## Which of the crystals of three elements has the bulk modulus I was after

To find which of 11 crystals of three elements reaches a bulk modulus of 95 GPa (within 3 GPa), I ran PBE+D4 in VASP 6.6.1 on one candidate after another. From earlier calculations I already had the volume per atom of each candidate:

| candidate | structure | volume per atom (Å³) |
|---|---|---|
| GaInP2 | P-4m2 | 22.677 |
| InAlSb2 | P-4m2 | 31.830 |
| Al2SeS | P-6m2 | 22.840 |
| RbLi2Sb | Heusler | 24.867 |
| AlIn3P4 | P-43m | 24.051 |
| GaAlSb2 | P-4m2 | 28.852 |
| Li2MgO2 | P-3m1 | 8.550 |
| GaInSe3 | R3m | 25.284 |
| Ba4TeSe3 | Pm-3m | 37.607 |
| AlInP2 | P-4m2 | 22.677 |
| Al3InP4 | P-43m | 21.406 |

I chose the next candidate using a trend from earlier results: for crystals of three elements, a larger volume per atom mostly means a lower bulk modulus.

For AlInP2, my first candidate, the bulk modulus is 77 GPa. The value is too low, so Al3InP4 is tried next for its smaller volume per atom of 21.406 Å³. It gives 83 GPa. That is too low. The next candidate has a smaller volume per atom. It is Li2MgO2, at 8.550 Å³, and it gives 111 GPa. I'm wrapping this up after three runs without finding a suitable crystal. The results and the search rule both put the volume per atom I need between 8.550 Å³ and 21.406 Å³, with 95 GPa as the goal. Of the remaining candidates, none lies in that interval. The best I have is Al3InP4, which came out at 83 GPa.